Calculations with r2SCAN in the unnamed code were performed for one candidate at a time, in order to identify among 11 crystals that contain beryllium one whose mean nearest-neighbour distance is 2.24 Å, within 0.01 Å. Each candidate's mean atomic mass, known beforehand, is shown below.

```
candidate,mean atomic mass (u)
BeAl2SiAs4 (I-42m),49
ZnBeTeSe (P1),70
BeSeO4 (I-4),25
Be12Ni (I4/mmm),13
TaBe2 (cubic Laves),66
ZrHfBe10 (P6/mmm),30
HfBe5 (P6/mmm),37
Be3In (P-6m2),35
BeCd3S4 (I-42m),59
Be2Pb2AsP3 (R3m),75
BeCdTeSe (Pmm2),82
```

In the search, use was made of the tendency, seen in earlier results for crystals that contain beryllium, of a higher mean atomic mass to go mostly with a larger mean nearest-neighbour distance.

First, BeCdTeSe was calculated, yielding a mean nearest-neighbour distance of 2.45 Å. A crystal with a lower mean atomic mass was needed after this high value, and TaBe2, at 66 u, was calculated, giving 2.43 Å. Too high a result led to the choice of a crystal with a lower mean atomic mass, namely BeAl2SiAs4 (49 u), which yielded 2.34 Å. The two most recent results, joined by a straight line, point to a mean atomic mass of roughly 30 u. ZrHfBe10, with 30 u, is the nearest remaining candidate, and its calculation gave 2.24 Å. The search was accordingly concluded, this crystal being the one that was looked for.